**Search among crystals that contain tantalum for a set formation energy**

Which of these 10 crystals that contain tantalum has a formation energy of -3.0978 eV/atom, within 0.1000 eV/atom? We calculate the formation energy one candidate at a time, using PBEsol in CP2K. The table lists the mean nearest-neighbour distance for each candidate, from earlier calculations.

```
candidate      structure  mean nearest-neighbour distance (Å)
TaSbO5                Pm                                1.934
Ta2NbPC2              Pm                                2.187
Ti3TaO8             Pmmm                                1.970
Zr2HfTi4TaSi8         Cm                                2.514
TaAl6W              Cmmm                                2.702
TaAg4               I4/m                                2.832
YTaO4             Cmc2_1                                1.986
TaCo6W             Fm-3m                                2.522
TaCoIrRu            Pmmm                                2.666
SrCaTa2O6           Imm2                                2.111
```

Earlier results for crystals that contain tantalum show that a larger mean nearest-neighbour distance mostly goes with a higher formation energy. This guides the choice.

The first run is on Zr2HfTi4TaSi8. It gives -0.8411 eV/atom.

Too high, so we look for a smaller mean nearest-neighbour distance. Ti3TaO8 has 1.970 Å. It gives -3.0446 eV/atom.

The target was -3.0978 eV/atom. This crystal meets it, so the search stops.